A target surface energy among films with (311) faces

Calculations with PET-OMAD-S in UPET 0.3.1 are used to find which of 10 films with (311) faces has a surface energy of 3.3 J/m², within 0.1 J/m². They are made for one candidate at a time.

We begin from the mean nearest-neighbour distance of the candidates, available from earlier calculations and listed below.

\begin{tabular}{lrrr}
\hline
candidate & crystal structure & film & mean nearest-neighbour distance (Å) \\
\hline
LiCd(311) & Fd-3m & 7.8 Å & 2.741 \\
In(311) & fcc & 9.7 Å & 3.148 \\
Al(311) & fcc & 8.5 Å & 2.771 \\
Pd(311) & fcc & 10.5 Å & 2.669 \\
SrB6(311) & Pm-3m & 6.3 Å & 1.844 \\
Al2Pt(311) & antifluorite & 10.7 Å & 2.484 \\
W(311) & bcc & 6.7 Å & 2.583 \\
Nb(311) & bcc & 4.5 Å & 2.655 \\
Rh(311) & fcc & 17.1 Å & 2.625 \\
Sr(311) & bcc & 9.4 Å & 3.942 \\
\hline
\end{tabular}

In earlier results for films with (311) faces, the crystals whose mean nearest-neighbour distance is larger mostly have a surface energy that is lower. This trend guides the choice. For W(311), the first candidate, the calculation gives a surface energy of 4.0 J/m². To bring the value down, we move to a larger mean nearest-neighbour distance and take Al(311), at 2.771 Å. The calculation gives 1.1 J/m². A straight line through the last two points meets the target at a mean nearest-neighbour distance of about 2.628 Å. The nearest candidate left, Rh(311) with 2.625 Å, gives 2.7 J/m². The search therefore finishes without finding the crystal it was meant to find. From the values obtained and the rule behind the choice of candidates, one expects that crystal to have a mean nearest-neighbour distance in the range from 2.583 Å to 2.625 Å. The candidates still untried all lie outside this range. The closest value seen so far is 2.7 J/m², obtained for Rh(311).